**The mean nearest-neighbour distance of crystals of space group P-6m2 and the search for a target value**

We search 15 crystals of space group P-6m2 for a mean nearest-neighbour distance of 2.1243 Å, within 0.0300 Å, and calculate the mean nearest-neighbour distance for one candidate at a time with SevenNet-l3i5 in SevenNet. Each candidate comes with a known mean atomic mass, listed in the table below.

| candidate | mean atomic mass (u) |
|---|---|
| VWC2 | 64.7 |
| Hf2Ta3NbN6 | 89.7 |
| CrW2N3 | 76.9 |
| NbMnFe4 | 61.9 |
| VCu2BrN2 | 47.7 |
| TiCo4Mo | 63.3 |
| RbZnCO3F | 32.8 |
| ScHf4AlN2 | 101.7 |
| Y2ZrS2N2 | 51.6 |
| AgAu2Sb | 155.9 |
| SiGe | 50.4 |
| HfMoN2 | 75.6 |
| NbReB4 | 53.7 |
| PdIrRe6 | 177.0 |
| Nb2MoN3 | 54.0 |

Among crystals of space group P-6m2, a higher mean atomic mass mostly goes with a larger mean nearest-neighbour distance, according to earlier results. This guides which candidate I pick next. We begin the search with RbZnCO3F. Its mean nearest-neighbour distance comes out as 1.7589 Å. This is below the target, so we pick a crystal with a higher mean atomic mass next: CrW2N3, with a mean atomic mass of 76.9 u. It gives 2.1404 Å. This matches 2.1243 Å within the tolerance, so the search ends here after two runs.